The question addressed was at what shear strain between [001] and [100] the mean nearest-neighbour distance of Zr2HfCN2 (Imm2) would be 2.240 Å, with a tolerance of 0.003 Å. It was answered by a series of PBE calculations in VASP. Runs were possible only at the following settings: 0, +1.8, +3.6 and +5.4 %.

A first calculation was carried out at 0 % and gave 2.293 Å. Because the opening run sat at an extreme of the range and its result exceeded the target, the search continued from the one side left open. Setting +3.6 % was tried next and yielded 2.259 Å. From a linear estimate based on the last two runs, the target was expected at about +5.6 %. The next run, at +5.4 %, gave 2.239 Å. This value satisfied the tolerance set for the target, and the search finished after three runs in total.